The question is at which biaxial strain in the (010) plane the mean nearest-neighbour distance of W3MoSi8 (P2/m) reaches 2.5529 Å, within 0.0040 Å, and MACE-MPA-0 calculations in MACE are used to find it. Runs are only possible at -3.6, -2.4, -1.2 and 0 %, so the answer has to come from one of those settings.

A first calculation at 0 % comes out at 2.6100 Å.
The value so far is too high, and since stretching a crystal usually moves its atoms apart, the next setting to try is -1.2 %, which gives 2.5822 Å.
Drawing a straight line through the two most recent points puts the target near -2.5 %, so the next run is at -2.4 %, the closest setting available, and it yields 2.5529 Å.
The result is within the tolerance, which ends the search after three runs.